I sought the biaxial strain in the (0001) plane at which the mean nearest-neighbour distance of Ta4VC5 (R-3m) comes to 2.1889 Å with a tolerance of 0.0010 Å, running PET-OMat-S calculations in UPET 0.3.1 at several settings. Calculations are available only at the following settings: -1, 0, +1 and +2 %.

A first calculation at 0 % yields 2.1982 Å. The value so far is too high. Since stretching a crystal usually moves its atoms apart, I move to −1 %, which gives 2.1892 Å. The result falls within the tolerance, and two runs were enough to reach it.